# Search over biaxial strain in the (0001) plane for the target volume per atom of LuYO3 (P3m1)

Target: a volume per atom of 13.23 Å³ for LuYO3 (P3m1), tolerance 0.04 Å³. Variable: biaxial strain in the (0001) plane. Calculations: PBE in VASP 6.6.1. Only the settings -3, -1.5, 0, +1.5 and +3 % can be run.

At 0 %, the first result is 13.44 Å³.

Value so far: too high. Known behaviour: stretching a crystal usually gives it more volume. Next setting: -1.5 %, result 13.25 Å³.

This satisfies the tolerance, so no further runs are needed. Total: two runs.